Thickness of a film with (11-20) faces as a means to set the work function of YSc (WC type)

We determine, with PBE in SIESTA 5.4.2, the thickness of a film with (11-20) faces at which YSc (WC type) attains a work function of 2.223 eV to within 0.002 eV. All crystal structures had been relaxed with PBEsol prior to these calculations. The accessible settings are restricted to 3.4, 6.9, 10.3 and 13.8 Å.

Starting at 10.3 Å gives 2.218 eV. A second point is needed, as the value is too low and its trend unknown. At 13.8 Å, it is 2.224 eV. This is within tolerance, and the search ends.